## Finding the biaxial strain in the (001) plane at which CoNiCu2 (P4mm) reaches a target density

The task is to find the biaxial strain in the (001) plane at which CoNiCu2 (P4mm) has a density of 9.792 g/cm³, to within 0.010 g/cm³. Each run uses LDA in VASP. Runs can only be done at -3.6, -2.4, -1.2 and 0 %. Nothing in between is available.

A first run at 0 % gives a value of 9.703 g/cm³. The value so far is too low. Since stretching a crystal usually lowers its density, the next run moves to -2.4 %, which gives 9.878 g/cm³. The linear estimate from the last two runs puts the target near -1.2 %. We run at -1.2 %, the closest setting, and obtain 9.787 g/cm³. The target of 9.792 g/cm³ is met within the tolerance, and the search finishes after three runs.